## Effect of share of Si replaced by C on the density of Si3Ge5 (P-43m)

This section determines the share of Si replaced by C at which Si3Ge5 (P-43m) has a density of 5.6 g/cm³, within 0.1 g/cm³, using PBE in GPAW 26.7.0. Calculations can only be run at 0, 33.3, 66.7 and 100 %.

At 0 %, the first run gives 4.1 g/cm³. A value that is too low, from a first run at an extreme setting, leaves settings on one side only. Next in line was 33.3 %, which gave 4.5 g/cm³. Right direction, not far enough. Going further, to 66.7 %, gives 5.0 g/cm³. Still short of the target after a step in the right direction, the search moves on to 100 %, which gives 5.6 g/cm³. Since the result falls within the tolerance of the target, the search ends.

Below, the runs appear in the sequence in which they were carried out.

\begin{tabular}{lr}
\hline
share replaced (\%) & density (g/cm³) \\
\hline
0 & 4.1 \\
33.3 & 4.5 \\
66.7 & 5.0 \\
100 & 5.6 \\
\hline
\end{tabular}